Which of the crystals of three elements has the wanted formation energy

The aim was to find, among 10 crystals of three elements, one whose formation energy is -0.402 eV/atom to within 0.100 eV/atom, calculating candidates one after another with PBE+U in VASP 6.6.1. The mean atomic mass, already known for every candidate, is listed below.

```
candidate,structure,mean atomic mass (u)
Eu3Zn7Ir4,Immm,120
GdAl9Co2,P6/mmm,43
Na6Co2O5,P4_2/mnm,26
K3Ni2F9,P6_3/mmc,29
EuZn2Ge2,P4/nmm,86
BaMn3O7,Pmmn,38
MnGaF5,Cmcm,31
ZrMn2O4,P4_322,38
Cr4Cu3O8,P-1,35
BiFeO3,R3c,63
```

Among crystals of three elements, a higher mean atomic mass has mostly gone with a higher formation energy in earlier results, and this guides which candidate to try.

Starting with Eu3Zn7Ir4, we obtain -0.273 eV/atom. The value is above the target, and the next candidate therefore has a lower mean atomic mass. For EuZn2Ge2, with 86 u, the result is -0.387 eV/atom. That is close enough to the target, -0.402 eV/atom, and the search ends with this crystal after two runs.